**Candidates among crystals of space group Im-3 for a required volume per atom**

A volume per atom of 14.9 Å³, to within 0.6 Å³, is sought among 12 crystals of space group Im-3. One candidate at a time is calculated with PBEsol in VASP 6.6.1. The mean atomic mass of each candidate is already known and is listed below.

| candidate | mean atomic mass (u) |
|---|---|
| CaCu4Sb12 | 103.3 |
| SrMn7O12 | 33.2 |
| PdSb3 | 117.9 |
| Hf4Zn3SnO12 | 61.0 |
| NiAs3 | 70.9 |
| CoSb3 | 106.1 |
| IrBi3 | 204.8 |
| IrP3 | 71.3 |
| LaRu4P12 | 53.8 |
| Cu3Sn4O12 | 45.1 |
| EuRu4Sb12 | 118.7 |
| SrFe7O12 | 33.5 |

Earlier results for crystals of space group Im-3 show that a higher mean atomic mass mostly goes with a larger volume per atom. This is used to guide the choice of candidates.

The search is begun with SrMn7O12, for which 10.0 Å³ is obtained. The value falls short of the target. Next, NiAs3 is chosen for its higher mean atomic mass (70.9 u), and 17.8 Å³ is obtained. By a straight line through the last two points, the target lies near a mean atomic mass of 56.9 u. LaRu4P12, with 53.8 u, comes closest and gives 15.2 Å³. The crystal looked for is thus identified, its result matching the target of 14.9 Å³.